This section records a search among 13 crystals that contain tin for one with a mean nearest-neighbour distance of 3.18 Å, within 0.03 Å. Each candidate was calculated in turn with MACE-MPA-0 in MACE. The mean atomic mass of each candidate is already known and is listed below.

```
candidate    structure  mean atomic mass (u)
SiGeSn2S8         Pmmm                    50
Cd2GeSnAsP3         Pc                    73
HfGeSn2P4           Cm                    77
CuPd2Sn        Heusler                    99
SrCaTiSnO6        Pmmm                    39
Si5Sn               Pm                    43
MgCd2SnO4         P3m1                    54
Ge3Sn2Se5         C2/m                    85
SiSn2C              Cm                    69
Ge3SnTe2Se2       C2/m                    94
Ni2PdSn          F-43m                    86
Mg2GeSnO6         C2/m                    34
LaSn4             Cmcm                   123
```

For crystals that contain tin, earlier results indicate that a higher mean atomic mass mostly goes with a larger mean nearest-neighbour distance, and I chose the candidates with this in mind.

For the first candidate, MgCd2SnO4, the mean nearest-neighbour distance is 2.15 Å.

Since the result is too low, the next candidate has a higher mean atomic mass. I chose CuPd2Sn (99 u), which gives 2.74 Å.

That is too low, so I turned next to a crystal with a higher mean atomic mass: LaSn4, whose mean atomic mass is 123 u. It gives 3.18 Å.

I therefore take this crystal as the answer to the search, after three runs in total.